Worked example: which share of Ta replaced by Nb yields the wanted lattice parameter a for TaGaO4 (P2/c)

The task is to find the share of Ta replaced by Nb that brings the lattice parameter a of TaGaO4 (P2/c) to 4.6071 Å, within 0.0005 Å. Each run is a calculation with PBEsol in VASP. Only the settings 0, 25, 50, 75 and 100 % are available for the calculations.

Step 1: run at 50 %. The value is 4.6050 Å.

We are below the target. To find the direction, we make a second run at 75 %. It yields 4.6073 Å.

The result agrees with the target 4.6071 Å within the tolerance. We stop after two runs.